**Crystals of space group P6_3mc that contain selenium: screening for a given mean nearest-neighbour distance**

The question is which of 13 crystals of space group P6_3mc that contain selenium has a mean nearest-neighbour distance of 2.6560 Å, within 0.0080 Å. I calculated candidates one at a time using PBEsol in VASP 6.6.1. For each candidate the mean atomic mass is already known and given here.

```
candidate  mean atomic mass (u)
CdSe                       95.7
Cd4HgSe5                  104.5
Zn3SeS2                    56.5
Cd2SeS                     84.0
Cd3Te2Se                  111.9
MgPbSe2                    97.4
HgCdSe2                   117.7
MgHgSe2                    95.7
MgZnSe2                    61.9
LiFeSe2                    55.2
HgSe                      139.8
ZnHgSe2                   106.0
Li2SeS                     31.2
```

I chose the next candidate using a trend from earlier results for crystals of space group P6_3mc that contain selenium: where the mean atomic mass is higher, the mean nearest-neighbour distance is mostly larger as well.

I began with Cd4HgSe5 and got 2.6407 Å.

Below the target, so I went to a higher mean atomic mass. ZnHgSe2 (106.0 u) gives 2.5030 Å.

The result for ZnHgSe2 moved away from the target, against the rule of thumb, so mean atomic mass is not all that counts. I continued the search. To bring the value up I chose HgSe, with a higher mean atomic mass (139.8 u). It gives 2.6606 Å.

This crystal is the match, and the search is finished after three runs.